The search described here concerns the pressure at which the change in volume per atom of GaCo (CsCl type) attains −6.299 %, allowing a deviation of 0.300 %. It relies on calculations with PBEsol, run in the unnamed plane-wave code. Results can be obtained at 5, 10, 15 and 20 GPa, and at no other settings.

The first run, at 10 GPa, gives −4.382 %.

As the value is too high and the direction of change is not yet known, a second run at 15 GPa is performed, with a result of −6.228 %.

The value falls within the accepted tolerance, which brings the search to an end after two runs.